This report tracks a search: we vary the strain along [110] under uniaxial stress for ThRu2Ge2 (I4/mmm) until its volume per atom reaches 18.158 Å³ within 0.010 Å³, calculating with r2SCAN in the unnamed plane-wave code. At present the workflow accepts just the settings -0.8, 0, +0.8 and +1.6 %.

At 0 %, the first calculation yields 18.231 Å³. The result so far is too high. Since stretching a crystal usually gives it more volume, the search moves to −0.8 %, which gives 18.160 Å³. That meets the tolerance, and the search for 18.158 Å³ ends here.